For YSc6InN8 (C2/m), the task is to find the pressure at which the lattice parameter c comes to 9.09 Å, give or take 0.01 Å. The runs were done with PET-MAD-S 1.6 in UPET. Keep in mind that we can only run the calculations at 0, 3, 6, 9 and 12 GPa, so the answer has to be one of those settings.

Starting at 6 GPa, the value is 9.01 Å. The current result is too low, and pressure usually shortens the lattice parameters. Putting those two together, the next setting to try was 0 GPa. It gave 9.10 Å. Since this is within the tolerance, the search is finished, with two runs in total. An interpolation between the runs puts exactly 9.09 Å at about 0.67 GPa.